The question here is which of 10 crystals that contain tantalum has an effective hole mass of 0.8 mₑ, within 0.1 mₑ. The effective hole mass is calculated with r2SCAN in VASP, one candidate at a time.

Here is the band gap of each candidate, as known from earlier calculations:

```
candidate         structure  band gap (eV)
TaPb2BiO6               R-3            2.2
TaSeN                  C2/m            0.6
LaTaSn2O6               R-3            2.9
KTaO3                 Fd-3m            3.9
TaAl2PO8                 P2            4.1
LaScTa2O8               I-4            4.3
La2TaNbO8                P2            4.0
TaAgO3     cubic perovskite            2.3
TaZn2N3                C2/m            1.4
LiTaSe3                 R3c            1.0
```

Earlier results for crystals that contain tantalum show that those with a larger band gap mostly have a larger effective hole mass, so I used that to guide the choice.

1. Starting with TaAgO3, the result was 1.6 mₑ.
2. That is too high, so the next candidate has a smaller band gap: TaSeN, with 0.6 eV. It gave 0.9 mₑ.

Since that is close enough to 0.8 mₑ, this crystal is the one the search was meant to find, and the search ends after two runs.